**Band gap of crystals of space group P-3m1: selection of a candidate**

Which of 12 crystals of space group P-3m1 has a band gap of 4.2 eV, within 0.2 eV? Candidates are calculated one at a time with r2SCAN in the unnamed plane-wave code.

For each candidate, the shortest interatomic distance is already known from earlier calculations and is shown in the table.

```
candidate	shortest distance (Å)
Ga2S3	2.334
Fe2Si	2.352
La2O3	2.366
Ba2MgH6	1.970
RbScS2O8	1.446
KScMo2O8	1.721
CaSi2	2.394
Ba3As2	3.283
Rb2GeF6	1.808
MgAl2C2	2.002
Ca3P2	2.804
ScAgSe2	2.724
```

For crystals of space group P-3m1, earlier results indicate that the band gap is mostly smaller when the shortest interatomic distance is larger. This rule guided the next choice.

The first calculation is for ScAgSe2 and gives 1.0 eV.

The result is too low, so a crystal with a smaller shortest interatomic distance is chosen next: MgAl2C2, with 2.002 Å. It gives 2.1 eV.

Because the result is too low, RbScS2O8 is calculated next, as its shortest interatomic distance of 1.446 Å is smaller. It gives 4.8 eV.

From the last two results, a linear estimate gives roughly 1.570 Å for the shortest interatomic distance. The candidate left that comes nearest is KScMo2O8 (1.721 Å). It gives 4.1 eV.

The search ends here, as this crystal fits the target. In total, four runs were made.